Which of 14 crystals that contain oxygen has a volume per atom of 20.31 Å³, within 0.20 Å³? We calculate the volume per atom one candidate at a time with PBE+U in VASP. For each candidate we already know the mean atomic mass, as listed below.

\begin{tabular}{lr}
\hline
candidate & mean atomic mass (u) \\
\hline
V2Pb2O7 (Imma) & 57.12 \\
Ba2Ni2CuO5 (Cmmm) & 53.56 \\
CsBaVO3 (Cmce) & 61.53 \\
Co5B3O9F (Cm) & 27.23 \\
SrMgCr4O8 (Imm2) & 31.99 \\
Ba2CaMoO6 (Fm-3m) & 50.67 \\
LiMn2O3F (Pnma) & 26.26 \\
FeNiSi2O6 (C2/c) & 26.67 \\
Cr3Ni2O8 (Cmc2\_1) & 30.87 \\
Sr3SmV2O9 (P6\_3/mmc) & 43.94 \\
Mg2V2CuO8 (P2\_1/c) & 26.31 \\
Na6MnO4 (P6\_3mc) & 23.35 \\
Cd3FeC4O12 (P-1) & 31.66 \\
BaFe2GeO6 (Cc) & 41.76 \\
\hline
\end{tabular}

The choice of candidates follows earlier results for crystals that contain oxygen, in which those with a higher mean atomic mass mostly show a larger volume per atom.

1. For SrMgCr4O8, the first candidate, we get 13.91 Å³.
2. Too low, so we pick CsBaVO3, with a higher mean atomic mass of 61.53 u, and get 20.30 Å³.

That makes this crystal the one we want, and we stop here.